To find which of 10 films with (001) faces has an electron affinity within 0.1 eV of 2.3 eV, I calculated the candidates in turn with HSE06, using VASP. Before these calculations I had relaxed the crystal structures with PBE. For each candidate, the band gap is known from calculations done before:

| candidate | crystal structure | film | band gap (eV) |
|---|---|---|---|
| ZrSiO4(001) | I4_1/a | 13.3 Å | 5.716 |
| CsGaS2(001) | C2/c | 8.3 Å | 3.615 |
| SrO(001) | rock salt | 15.6 Å | 3.415 |
| Ru2Sb2TeS(001) | P2_1 | 12.0 Å | 0.154 |
| Ge5S2O8(001) | – | 9 Å, S at the surface | 2.722 |
| RbBH4(001) | F-43m | 7.0 Å | 6.694 |
| HfO2(001) | I4_1/amd | 13.2 Å | 5.043 |
| TlI(001) | rock salt | 3.6 Å | 3.521 |
| CsCl(001) | rock salt | 10.6 Å | 5.748 |
| HfSi2O6(001) | – | 8 Å, Hf at the surface | 2.148 |

Among films with (001) faces, a larger band gap has mostly gone with a smaller electron affinity in earlier results. I let that steer which candidate to try.

The first crystal I calculated was Ru2Sb2TeS(001), which gave 4.1 eV. The result exceeded the target, and a candidate with a larger band gap was chosen, Ge5S2O8(001) at 2.722 eV. This gave 5.0 eV. The result for Ge5S2O8(001) moved away from the target, against the rule of thumb, so the band gap clearly isn't all that counts. I carried on with the search. Since the value is too high, we try CsCl(001), which has a larger band gap (5.748 eV). It gives 1.0 eV. The last two points, on a straight line, suggest a band gap of about 4.765 eV. Among those left, HfO2(001) is nearest with 5.043 eV. It came out at 1.9 eV. That was too low. I tried CsGaS2(001) next, with a band gap of 3.615 eV, which is smaller, and found 2.3 eV. So this is the crystal I was looking for, and I stopped after five runs.